For TaB2 (P6/mmm), the strain along [11-20] under uniaxial stress is sought at which the volume per atom comes to 9.24 Å³, within 0.01 Å³. Each run is a calculation with PET-MAD-S 1.6 in UPET. The set of settings at which calculations were possible is limited to 0, +1.2, +2.4 and +3.6 %.

The first calculation, at 0 %, gives 9.12 Å³. Given that the present result is too low, and given that stretching a crystal usually gives it more volume, the appropriate next setting is +1.2 %. It gives 9.18 Å³. Drawing a straight line through the two most recent results suggests about +2.4 %. The run is therefore made at +2.4 %, the nearest available setting, and yields 9.24 Å³. This lies within the tolerance around the target of 9.24 Å³, and the search ends after three runs.

All of the calculations mentioned in the preceding paragraphs are summarised below in chronological order.

```
strain (%)  volume per atom (Å³)
0                           9.12
1.2                         9.18
2.4                         9.24
```